Search among crystals that contain oxygen for a given band gap

Which of 9 crystals that contain oxygen has a band gap of 5.02 eV, within 0.20 eV? The band gap is calculated with r2SCAN in GPAW, one candidate at a time.

The table lists the known mean atomic mass of every candidate.

| candidate | structure | mean atomic mass (u) |
|---|---|---|
| TaAlPb2O6 | Pmm2 | 72 |
| Nb2O5 | Pmmn | 38 |
| TiNb3O8 | Immm | 38 |
| GeC2O6 | C222 | 21 |
| PtGeO2 | R-3m | 75 |
| ScSn2BiO6 | Amm2 | 59 |
| Rb2CO3 | P6_3/mcm | 38 |
| MgTiO3 | Cm | 24 |
| Sr2MgSi2O7 | P-42_1m | 31 |

Earlier results for crystals that contain oxygen show that those with a higher mean atomic mass mostly have a smaller band gap. This guides the choice among the candidates. First comes TiNb3O8. Its band gap is 0.00 eV. Too low, so the search moves to a lower mean atomic mass. The choice is GeC2O6, with 21 u, which gives 5.06 eV. The result lies within the tolerance, so this crystal is the one sought. The search took two runs.